Target: transverse speed of sound of 3.255 km/s, within 0.100 km/s, among 16 crystals of space group P-43m. Method PBE, program VASP, one candidate per run. The mean atomic mass, already known, is listed for each candidate:

| candidate | mean atomic mass (u) |
|---|---|
| Ti4Co4Sb3As | 72.28 |
| GaIn3Sb4 | 112.65 |
| ZnCd3Se4 | 89.81 |
| Zn3BeS4 | 41.67 |
| SrLi3ScTe4 | 73.76 |
| Si7Ge | 33.65 |
| Al3BN4 | 18.47 |
| Ge5C3 | 49.90 |
| Ga4P3N | 48.23 |
| Ga3InN4 | 47.50 |
| Al4AsP3 | 34.47 |
| NaSrIn3P4 | 64.33 |
| CuAg3Br4 | 88.35 |
| GaIn3Bi4 | 156.26 |
| LiZnN | 28.78 |
| Li4ZnCd3P4 | 46.19 |

Previous results show that, for crystals of space group P-43m, the mean atomic masses and transverse speeds of sound mostly move in opposite directions: a higher mean atomic mass goes with a lower transverse speed of sound. The choice was made accordingly. First run, CuAg3Br4: transverse speed of sound 1.076 km/s. Too low. Next is Al4AsP3, whose mean atomic mass is lower (34.47 u). Result: 4.120 km/s. The target corresponds, by a straight line through the two latest results, to a mean atomic mass of about 49.78 u. Ge5C3 is closest at 49.90 u. It gives 4.105 km/s. The value exceeds the target. A higher mean atomic mass is chosen, that of Ti4Co4Sb3As (72.28 u), giving 3.273 km/s. This matches the target within the tolerance, and the search ends with this crystal.